Our target is a volume per atom of 46.07 Å³ for Rb3Bi (Fm-3m), within 0.04 Å³. We vary the strain along [111] under uniaxial stress and calculate each setting with r2SCAN in the unnamed code. We restrict the search to -0.75, 0, +0.75 and +1.5 %, since the setup allows runs at these settings only.

The first result is 45.57 Å³, at 0 %.
The result so far is too low. Since stretching a crystal usually gives it more volume, the search moves to +0.75 %, which gives 45.83 Å³.
The last two runs define a straight line that meets the target at roughly +1.44 %. We take +1.5 %, the nearest available setting, and obtain 46.08 Å³.
The result matches 46.07 Å³ within the tolerance, and the search stops after three runs.